Screening of films that contain sulfur by ionisation energy

Target: ionisation energy of 5.33 eV, within 0.09 eV, among 15 films that contain sulfur. Method PBEsol, program VASP 6.6.1, one candidate per run. For reference, the band gap of each candidate, known from previous calculations, is tabulated here.

| candidate | crystal structure | film | band gap (eV) |
|---|---|---|---|
| TiCu4S4(001) | I-42m | 5.2 Å | 0.69 |
| LiZnPS4(100) | I-4 | 5.7 Å | 2.67 |
| GeS2(110) | I-42d | 9.8 Å | 1.97 |
| GaCuSeS(11-20) | P3m1 | 3.9 Å | 1.72 |
| MgZn4S5(100) | I-4 | 12.8 Å | 1.65 |
| Mg3Se2S(10-10) | P-3m1 | 9.8 Å | 0.58 |
| LaCuSO(100) | P4/nmm | 7.9 Å | 1.59 |
| Mg2ZnCdS4(11-20) | R-3m | 7.4 Å | 1.10 |
| CdPbS2(11-20) | R-3m | 6.0 Å | 0.46 |
| K3Ca3C3S2O7F3(11-20) | – | 8 Å, S at the surface | 3.45 |
| BaS(110) | rock salt | 11.2 Å | 1.52 |
| LiAlS2(11-20) | R3m | 11.3 Å | 2.17 |
| MgS(001) | – | 10 Å, Mg at the surface | 2.89 |
| Si2CSO(010) | Cc | 9.3 Å | 2.00 |
| Sr2SO(11-20) | R-3m | 7.8 Å | 2.29 |

The selection was guided by earlier results for films that contain sulfur, according to which those with a larger band gap mostly have a higher ionisation energy. First run, GeS2(110): ionisation energy 6.62 eV. This is too high, so a crystal with a smaller band gap is taken next: Mg3Se2S(10-10), with 0.58 eV. It gives 4.28 eV. By the linear estimate, the band gap should be about 1.20 eV. Nearest among the remaining crystals: Mg2ZnCdS4(11-20), 1.10 eV, giving 5.28 eV. This result meets the target of 5.33 eV, so the crystal sought has been found, after three runs.